Here I determine the biaxial strain in the (111) plane at which AlRu (CsCl type) reaches a mean nearest-neighbour distance of 2.5621 Å, within 0.0020 Å, by calculation with PBEsol in the unnamed code. I can only carry out calculations at -2.25, -1.5, -0.75 and 0 % and at no other setting.

A first run at 0 % yields 2.5770 Å.

The result is too high. I know that stretching a crystal usually moves its atoms apart, so the next setting is -0.75 %. It gives 2.5613 Å. That is close enough to the target of 2.5621 Å, and I stop.